## Candidate search for a given formation energy among crystals that contain barium

Target: a formation energy of -3.2025 eV/atom, within 0.0800 eV/atom, among 9 crystals that contain barium. Candidates are calculated one at a time with PBEsol in GPAW 26.7.0.

The volume per atom of each candidate is known from earlier calculations:

| candidate | structure | volume per atom (Å³) |
|---|---|---|
| BaSn2PbO6 | I4mm | 13.9 |
| Ba3GeS4 | Pm-3m | 29.5 |
| BaPbO3 | Imma | 15.6 |
| Ba3AsPS8 | P3m1 | 25.3 |
| BaSrIn2As2 | Pm | 30.3 |
| Ba2SrTi3O9 | Amm2 | 12.5 |
| BaSrHfSnO6 | I-4 | 13.8 |
| BaSrHfTiO6 | Pmm2 | 13.3 |
| BaCuCl2F2 | R-3m | 22.7 |

Guide for the choice: in earlier results on crystals that contain barium, those with a larger volume per atom mostly had a higher formation energy.

Candidate 1, BaSrHfSnO6: formation energy -2.8685 eV/atom.

Too high. Next is Ba2SrTi3O9, with the smaller volume per atom of 12.5 Å³, giving -3.1994 eV/atom.

With a target of -3.2025 eV/atom, this crystal meets the criterion, and no further crystals are needed.